I search for the pressure that gives MgZnO2 (C2/m) a change in volume per atom of -5.363 % (tolerance 0.200 %), calculating with SevenNet-0 in SevenNet. My calculations are restricted to 2.5, 5, 7.5 and 10 GPa, so the answer has to come from those runs.

At 5 GPa the first run gives -2.922 %. Too high, and the direction is unknown after one run. Second run at 10 GPa: -5.422 %. The result matches the target of -5.363 % closely enough, so I end the search. Interpolated between the runs, the value would be exactly -5.363 % at roughly 9.88 GPa.